The task is to find, among 16 crystals that contain platinum, one with a Young's modulus of 85.8 GPa, to within 7.0 GPa. Each candidate needs its own MACE-MPA-0 calculation in MACE 0.3.16. We start from known values. The next table gives the volume per atom of each candidate from earlier work.

<table>
<tr><th>candidate</th><th>structure</th><th>volume per atom (Å³)</th></tr>
<tr><td>PdPt5Ge3</td><td>Amm2</td><td>15.725</td></tr>
<tr><td>Co2PtRuSi8</td><td>P4/mmm</td><td>14.231</td></tr>
<tr><td>PtWMoSi3</td><td>Amm2</td><td>14.296</td></tr>
<tr><td>PdPtSiGe</td><td>Pmn2_1</td><td>15.786</td></tr>
<tr><td>MnAlAgPt</td><td>F-43m</td><td>15.391</td></tr>
<tr><td>CoNiPt</td><td>P3m1</td><td>12.954</td></tr>
<tr><td>Co2NiPtSi4</td><td>Pm</td><td>12.668</td></tr>
<tr><td>EuAlGa2Pt</td><td>Imm2</td><td>20.179</td></tr>
<tr><td>Au6Pt6W3Mo</td><td>I4mm</td><td>16.732</td></tr>
<tr><td>CrNiPdPt</td><td>P2/m</td><td>14.104</td></tr>
<tr><td>In4AuPt</td><td>R-3m</td><td>23.686</td></tr>
<tr><td>HfPtSi2</td><td>Pmn2_1</td><td>15.503</td></tr>
<tr><td>ScInPdPt</td><td>F-43m</td><td>17.916</td></tr>
<tr><td>FeCoPt2</td><td>I-4m2</td><td>13.828</td></tr>
<tr><td>MnFe2Pt9</td><td>P4/mmm</td><td>15.056</td></tr>
<tr><td>VPdPt2Si2Ge2</td><td>Pm</td><td>15.572</td></tr>
</table>

We pick candidates with a simple rule that holds for crystals that contain platinum: a larger volume per atom usually comes with a lower Young's modulus. First you compute In4AuPt and get 60.7 GPa. That is too low, so the next candidate has a smaller volume per atom: EuAlGa2Pt, with 20.179 Å³. It gives 82.4 GPa. The value is close enough to 85.8 GPa, so this crystal is the answer.